Dependence of the in-plane stress of InPt5P (P4/mmm) on biaxial strain in the (001) plane

We sought the biaxial strain in the (001) plane at which the in-plane stress of InPt5P (P4/mmm) reaches 5.09 GPa within 0.60 GPa, using PBEsol calculations in GPAW. Calculations are available only at the following settings: -1.5, -0.75, +0.75 and +1.5 %.

At -1.5 %, the calculation gives -6.23 GPa. Because more stretching needs more tensile stress, a value that is too low indicates on which side the target lies. The next run was therefore made at -0.75 % and yielded -2.99 GPa. The value approached the target but did not reach it. A run further along, at +1.5 %, gives 5.29 GPa. The tolerance is thus satisfied, and the search terminates after three runs.